We look for the biaxial strain in the (001) plane that brings the mean nearest-neighbour distance of MoGe2 (Pnma) to 2.6069 Å, within 0.0010 Å, using SevenNet-0 calculations in SevenNet. We can compute the crystal only at -3, -1.5, 0, +1.5 and +3 %.

The search opens at -1.5 % with a result of 2.6167 Å. We are above the target but cannot yet tell which way to move, so the next run uses +1.5 % and returns 2.6063 Å. This result lies close enough to the target of 2.6069 Å, and the search ends after two runs.